This search goes through 14 crystals that contain fluorine for a minimum direct gap of 6.781 eV, within 0.300 eV. HSE06@PBE calculations in GPAW treat one candidate at a time. The crystal structures were relaxed beforehand with r2SCAN. Known mean atomic mass of the candidates:

```
candidate,structure,mean atomic mass (u)
SnPbBr2F2,P4mm,87.3
K2HfF6,Fm-3m,41.2
CdF2,P6_222,50.1
CsMgF3,cubic perovskite,42.8
NaPF4,R-3m,21.7
CsSnF3,R3c,61.7
KClF4,I4/mcm,25.1
PbF2,Pnma,81.7
CaZnBiF,P4/nmm,83.4
NaF,rock salt,21.0
HgF2,fluorite,79.5
KBe2BO3F2,R32,17.1
AuF,I4_1/amd,108.0
Cs2PbF6,Fm-3m,65.2
```

In earlier results for crystals that contain fluorine, mean atomic mass and minimum direct gap mostly move in opposite directions. A candidate with a higher mean atomic mass is therefore expected to have a smaller minimum direct gap. Starting with CdF2 gives 5.785 eV. Too low. Next comes K2HfF6, with a lower mean atomic mass of 41.2 u. Result: 9.437 eV. The last two results, joined by a straight line, reach the target at a mean atomic mass of about 47.7 u. Of those left, CsMgF3 (42.8 u) is closest. It gives 9.050 eV. The search for 6.781 eV ends without a match. Results so far and the search rule point to a mean atomic mass between 42.8 u and 50.1 u. None of the remaining candidates lies there. Of all three runs, the one for CdF2 came closest, at 5.785 eV.